Selecting from crystals that contain carbon by density

Calculations with PET-OMAD-S in UPET 0.3.1 are used to find which of 17 crystals that contain carbon has a density of 8.81 g/cm³. Candidates are taken one by one, and a deviation of up to 0.50 g/cm³ is accepted. The table below gives the mean atomic mass of each candidate, known in advance.

| candidate | structure | mean atomic mass (u) |
|---|---|---|
| KBC7 | Amm2 | 14.9 |
| HfSi6C7 | R3m | 30.8 |
| HfMoPC | P3m1 | 79.4 |
| Ta2GaC | P6_3/mmc | 110.9 |
| Ge9Sn4C3 | P3m1 | 72.8 |
| NbCrAlC | P-6m2 | 46.0 |
| Nb4CN3 | R-3m | 53.2 |
| KCSN | Pbcm | 24.3 |
| VMo3C2 | Pc | 60.5 |
| ZrHf2C3 | Immm | 80.7 |
| Ta2VC3 | Immm | 74.8 |
| YTaC2 | R-3m | 73.5 |
| Zr2TiC3 | I4/mmm | 44.4 |
| Hf3WCN3 | P4mm | 96.7 |
| LaCO | C2/m | 55.6 |
| Ta2CN | Pmma | 97.0 |
| Zr4Hf2C3N3 | C2/m | 66.7 |

Previous results for crystals that contain carbon suggest a link: a higher mean atomic mass mostly comes with a higher density. The choice of candidates follows this.

YTaC2 is calculated first. The result is 9.52 g/cm³. The result is above the target. A crystal with a lower mean atomic mass is next, Zr4Hf2C3N3 at 66.7 u, and it gives 9.14 g/cm³. That matches the target of 8.81 g/cm³, so this is the crystal sought. The search stops here.